### Screening of crystals of space group F-43m for a chosen net spin moment per atom

Calculations with PBEsol (VASP 6.6.1) were run on one candidate after the other to find which of 12 crystals of space group F-43m has a net spin moment per atom of 0.744 μB, with a tolerance of 0.040 μB. Earlier calculations provide the mean nearest-neighbour distance of each candidate, as given in the table below.

```
candidate	mean nearest-neighbour distance (Å)
LaScFe4	2.640
LaGdPt4	2.867
CaTaFe4	2.566
ZrHfFe4	2.575
CaZrRuPbO6	2.136
LaGdNi4	2.669
CrCoRuSi	2.481
GdScIr4	2.773
MgMn4CuO8	1.936
MnInFeCo	2.563
CoCuAgMo	2.581
MnInNiAu	2.713
```

The choice of candidates was guided by earlier results for crystals of space group F-43m, in which those with a larger mean nearest-neighbour distance mostly show a larger net spin moment per atom.

The search opens with ZrHfFe4, whose net spin moment per atom comes out at 0.976 μB. The value lies above the target. The search therefore moves to CrCoRuSi, whose mean nearest-neighbour distance of 2.481 Å is smaller, and obtains 0.750 μB. This matches 0.744 μB within the tolerance, and the search ends with this crystal.